It was to be determined which of 10 films that contain niobium has a density of states near the Fermi level of 0.502 states/eV per atom within 0.020 states/eV per atom. Candidates were calculated one after the other using Quantum ESPRESSO at the PBEsol level.

For each candidate, the mean nearest-neighbour distance was determined in earlier calculations. These values are listed in the following table.

```json
[
  {"candidate": "Nb3Te4(0001)", "crystal structure": "P6_3/m", "film": "7.2 Å", "mean nearest-neighbour distance (Å)": 2.70},
  {"candidate": "NbMnAs2(11-20)", "crystal structure": "P-3m1", "film": "6.8 Å", "mean nearest-neighbour distance (Å)": 2.48},
  {"candidate": "ZrNbC2(11-20)", "crystal structure": "R-3m", "film": "8.0 Å", "mean nearest-neighbour distance (Å)": 2.16},
  {"candidate": "NbW(010)", "crystal structure": "Cmme", "film": "9.1 Å", "mean nearest-neighbour distance (Å)": 2.72},
  {"candidate": "Ti2NbN3(001)", "crystal structure": "I4/mmm", "film": "6.4 Å", "mean nearest-neighbour distance (Å)": 2.07},
  {"candidate": "NbV2Si6(001)", "crystal structure": "C222", "film": "6.4 Å", "mean nearest-neighbour distance (Å)": 2.50},
  {"candidate": "NbPS(001)", "crystal structure": "Immm", "film": "5.9 Å", "mean nearest-neighbour distance (Å)": 2.42},
  {"candidate": "ZrHfNbN3(010)", "crystal structure": "Imm2", "film": "8.9 Å", "mean nearest-neighbour distance (Å)": 2.18},
  {"candidate": "TiNbCu2(110)", "crystal structure": "P4mm", "film": "8.8 Å", "mean nearest-neighbour distance (Å)": 2.55},
  {"candidate": "Nb2SiAsP2(100)", "crystal structure": "–", "film": "8 Å, Si at the surface", "mean nearest-neighbour distance (Å)": 2.39}
]
```

For films that contain niobium, it was found earlier that the density of states near the Fermi level is mostly higher where the mean nearest-neighbour distance is larger. This trend is used in selecting candidates.

1. The first candidate was Nb2SiAsP2(100), for which a density of states near the Fermi level of 0.452 states/eV per atom was obtained.
2. Since the last result was too low, a candidate with a larger mean nearest-neighbour distance was taken. For NbPS(001) (2.42 Å), 0.490 states/eV per atom was obtained.

This crystal meets the tolerance and is recorded as the result of the search, which required two runs.